Which share of Al replaced by Ga gives MgAl2O4 (spinel) a Young's modulus of 266.0 GPa, within 2.0 GPa? This is determined with HSE06 in VASP 6.6.1. No settings other than 0, 25, 75 and 100 % are available for runs.

First run at 75 %: 235.3 GPa.
Too low, with no direction known from one run. A second run at 25 % yields 261.0 GPa.
The change was in the right direction but insufficient, so 0 % is next: 273.4 GPa.
The search ends without a match. The results for 0 % and 25 %, which are neighbours, bracket 266.0 GPa, yet both fall outside the tolerance. The closest is 25 % at 261.0 GPa, and linear interpolation puts the target near 15 %.